# Which of the crystals that contain lithium reaches the wanted effective electron mass?

Which of 12 crystals that contain lithium has an effective electron mass of 0.51 mₑ, within 0.02 mₑ? We calculate the effective electron mass one candidate at a time with PBEsol+D3(BJ) in GPAW 26.7.0. We start from the band gap of each candidate, which earlier calculations provide. These values appear in the table below.

```json
[
  {"candidate": "LiGaC (half-Heusler)", "band gap (eV)": 0.91},
  {"candidate": "Li2MgGeO4 (C2/m)", "band gap (eV)": 3.59},
  {"candidate": "NaLiS2 (P3m1)", "band gap (eV)": 0.97},
  {"candidate": "LiAlC (half-Heusler)", "band gap (eV)": 0.71},
  {"candidate": "LiZnP (half-Heusler)", "band gap (eV)": 1.07},
  {"candidate": "Na3LiO2 (Pn-3m)", "band gap (eV)": 2.58},
  {"candidate": "LiAlO2 (R-3m)", "band gap (eV)": 6.47},
  {"candidate": "Li2CdGeO4 (C2/m)", "band gap (eV)": 2.04},
  {"candidate": "LiICl2 (R-3m)", "band gap (eV)": 1.36},
  {"candidate": "LiGaO2 (R-3m)", "band gap (eV)": 3.94},
  {"candidate": "Na5Li3O4 (P-43m)", "band gap (eV)": 2.88},
  {"candidate": "LiF (rock salt)", "band gap (eV)": 9.09}
]
```

The choice of candidates follows earlier results for crystals that contain lithium, in which those with a larger band gap mostly show a larger effective electron mass. We begin with LiF and obtain an effective electron mass of 0.89 mₑ. Too high, so we pick LiAlO2, with a smaller band gap of 6.47 eV, and get 0.52 mₑ. This crystal meets the target of 0.51 mₑ, so the search ends after two runs.